The question is which biaxial strain in the (100) plane gives Cu2SnPbTe4 (I-4) a mean nearest-neighbour distance of 2.708 Å, with a tolerance of 0.001 Å. SevenNet-0 calculations in SevenNet settle it. Only the settings 0, +0.8, +1.6 and +2.4 % are available for calculation, and no values in between can be run.

At 0 %, the first calculation gives 2.704 Å. It is known that stretching a crystal usually moves its atoms apart. Because the current value is too low, the next run used +1.6 % and obtained 2.712 Å. A straight line through the last two runs reaches the target at about +0.80 %. The nearest available setting, +0.8 %, gives 2.708 Å. Since the result is within the tolerance, the search ends.